### Rh (fcc): choice of pressure for a target density

Question: which pressure brings the density of Rh (fcc) to 12.25 g/cm³, within 0.03 g/cm³? Method: GFN1-xTB in tblite. The settings that can be computed are 0, 4, 8 and 12 GPa.

First run: 12.02 g/cm³ at 0 GPa. A value that is too low calls for a change of setting. It is known that pressure raises the density. This points to 8 GPa. With 8 GPa, the value is 12.49 g/cm³. The last two points, joined by a straight line, meet the target at about 3.9 GPa. The closest setting on offer is 4 GPa. There the value is 12.25 g/cm³. The result meets the target within the tolerance. No further runs are needed.

All runs described above are listed below in the order they were made.

| pressure (GPa) | density (g/cm³) |
|---|---|
| 0 | 12.02 |
| 8 | 12.49 |
| 4 | 12.25 |